Among 11 crystals of space group R3m, one with a band gap of 2.85 eV, within 0.20 eV, was sought. Each candidate was calculated in turn with MS2 in GPAW.

The table below lists the mean nearest-neighbour distance of each candidate, taken from earlier calculations.

\begin{tabular}{lr}
\hline
candidate & mean nearest-neighbour distance (Å) \\
\hline
KNbS3 & 2.5038 \\
RbClO3 & 1.8199 \\
Al2PN & 2.0297 \\
Cd2TeSe & 2.6874 \\
KNbSe3 & 2.6331 \\
NaCNO & 1.5047 \\
GaBN2 & 1.6533 \\
BeCdSeS & 2.2377 \\
Ge4TeSe3 & 2.6702 \\
Al2AsP & 2.3943 \\
B2PN & 1.6860 \\
\hline
\end{tabular}

The candidates were ordered using earlier results for crystals of space group R3m: in those, a larger mean nearest-neighbour distance mostly meant a smaller band gap. For KNbSe3, the first candidate, the band gap came out as 0.25 eV. Since the value fell short of the target, Al2PN, with its smaller mean nearest-neighbour distance of 2.0297 Å, was taken next, giving 0.00 eV. With Al2PN, the result moved away from the target despite its mean nearest-neighbour distance. The rule of thumb did not hold here, and the search went on. Since the value fell short of the target, NaCNO, with its smaller mean nearest-neighbour distance of 1.5047 Å, was taken next, giving 4.82 eV. A straight line through the last two results put the target at a mean nearest-neighbour distance of about 1.7193 Å. Of the candidates left, B2PN came nearest, at 1.6860 Å, and gave 0.78 eV. A linear estimate from the last two results pointed to a mean nearest-neighbour distance of about 1.5931 Å. The nearest remaining candidate was GaBN2 (1.6533 Å), which gave 2.93 eV. This was the crystal that was sought, and the search stopped after five runs.